# Finding the strain along [110] under uniaxial stress that gives TaNb3B4 (Pm-3m) a chosen density

The question here is at which strain along [110] under uniaxial stress the density of TaNb3B4 (Pm-3m) reaches 8.70 g/cm³, within 0.01 g/cm³. I answered it with HSE06 calculations in the unnamed code. We were limited to runs at -1.6, -0.8, 0, +0.8 and +1.6 %.

The search begins at +0.8 %. Here the result is 8.63 g/cm³. So far the result is too low. Since stretching a crystal usually lowers its density, the next setting should be 0 %. The run with 0 % gives 8.67 g/cm³. A straight line through the last two runs reaches the target at about −0.60 %. The nearest available setting is −0.8 %. It gives 8.70 g/cm³. This value is close enough to 8.70 g/cm³. No further runs are needed.

The table below lists all runs described above, in the order they were made.

| strain (%) | density (g/cm³) |
|---|---|
| 0.8 | 8.63 |
| 0 | 8.67 |
| −0.8 | 8.70 |